The target is a maximum zone-centre phonon frequency without LO shift of 165 cm⁻¹, within 20 cm⁻¹, among 14 crystals that contain tin. We evaluate the candidates singly with MACE-MPA-0 in MACE 0.3.16. Earlier calculations give the volume per atom of each candidate, as the table lists.

```
candidate	structure	volume per atom (Å³)
SnPb4Te3S2	R-3m	31.45
CuSnO3	R32	11.68
CuAgSn2	Pmm2	21.78
Au2SnBi	P-6m2	25.19
Zr3Sn	Pm-3n	21.90
LiCdSn	P6_3/mmc	22.76
Ti5GeSnC5	Cm	11.83
SnO2	rutile	12.53
Ca3ZrSn2O9	Cmmm	13.83
Sn2TeSe	P4/mmm	30.25
ZnSnN2	R3m	14.10
Au2PtSnO4	P-3m1	15.26
Ge2SnTe2Se	Imm2	28.47
Mn2ReSnC	P4/mmm	12.85
```

Earlier work on crystals that contain tin shows the maximum zone-centre phonon frequency without LO shift mostly falling as the volume per atom rises, so candidates with a larger volume per atom are expected to have a lower maximum zone-centre phonon frequency without LO shift.

ZnSnN2 comes first and gives 605 cm⁻¹. Since the value lies above the target, we choose a larger volume per atom and calculate Ge2SnTe2Se (28.47 Å³), which gives 172 cm⁻¹. This crystal meets 165 cm⁻¹, and the search concludes.